The volume per atom of GaAlAs2 (P-4m2) should come to 23.71 Å³, within 0.30 Å³. Runs with PBE in GPAW search for the share of As replaced by Sb that gives it. Settings are limited to 0, 25, 50, 75 and 100 %.

The first run, at 25 %, gives 25.24 Å³. This is above the target. With a single run the direction is unclear, so 75 % is tried next: 28.33 Å³. The linear estimate from the last two runs is about 0 %, so the next run is at 0 %, the nearest setting: 23.79 Å³. The result is within tolerance, which ends the search after three runs.